## Tuning the volume per atom of GaSbTeSe2 (C2/m) by biaxial strain in the (100) plane

Target: a volume per atom of 25.69 Å³ ± 0.03 Å³ for GaSbTeSe2 (C2/m). Parameter varied: biaxial strain in the (100) plane. Method: PBE+D3(BJ), VASP. The available settings are limited to 0, +1, +2 and +3 %, and each run uses one of these.

Run 1, at +3 %, gives 26.01 Å³.

The current result is too high. It is known that stretching a crystal usually gives it more volume, so the search moves to +1 %, where the value is 25.69 Å³. The value is within the tolerance, which ends the search after two runs.